Our aim is to find the strain along [001] under uniaxial stress at which ZrTaSi4 (F222) has a mean nearest-neighbour distance of 2.616 Å, within 0.002 Å. To this end we carry out a series of PET-MAD-S 1.6 calculations in UPET. The only settings at which we can run the calculation are 0, +1, +2 and +3 %.

Starting at 0 %, we obtain 2.595 Å. To correct a value that is too low, we use the fact that stretching a crystal usually moves its atoms apart. It points to +1 % as the next setting, for which we find 2.606 Å. The straight line through the two most recent runs crosses the target at about +1.9 %. Taking the closest available setting, +2 %, we find 2.616 Å. That falls within the tolerance, so no further runs are needed, and the search is complete after three runs.